Which of 10 crystals that contain nitrogen has a minimum direct gap of 3.10 eV, within 0.10 eV? The candidates were calculated one at a time with PBEsol+D3(BJ) in VASP to answer this. The geometries were taken from an earlier relaxation with PBEsol. The candidates are listed below together with their mean atomic mass, known in advance.

```
candidate        mean atomic mass (u)
Si5GeN8 (R-3m)                   23.2
MgGeN2 (Pna2_1)                  31.2
Ge3N4 (P6_3/m)                   39.1
Ga5InN6 (Cm)                     45.6
AlGa4N5 (R3m)                    37.6
ZnSiN2 (R3m)                     30.4
Si3Ge3N8 (C2)                    29.6
Si3N4 (P6_3/m)                   20.0
Li2SeC2SN2 (Pm)                  22.1
Ag2SeC2SN2 (Pm)                  47.4
```

Among crystals that contain nitrogen, a higher mean atomic mass has mostly gone along with a smaller minimum direct gap in earlier results, which served as a guide in this search.

For Ge3N4, the first candidate, the calculated minimum direct gap is 1.95 eV.

The value is too low, which points to a crystal with a lower mean atomic mass, and Si3Ge3N8, whose mean atomic mass is 29.6 u, yields 3.05 eV.

This crystal meets the target within the tolerance and ends the search.